Finding the share of Ti replaced by Zr that gives HfTi3O8 (C2/m) a chosen density

What share of Ti replaced by Zr gives HfTi3O8 (C2/m) a density of 5.99 g/cm³, within 0.03 g/cm³? PBEsol calculations in Quantum ESPRESSO provide the answer. Calculations are available only at 0, 33.3, 66.7 and 100 %.

The search starts at 66.7 %, which gives 6.17 g/cm³. Too high, but a single run gives no direction. A second run at 0 % gives 5.74 g/cm³. By a straight line through the last two points the target lies at about 39 %. The run at 33.3 %, nearest to it, gives 5.97 g/cm³. This is within the tolerance, so the search ends after three runs.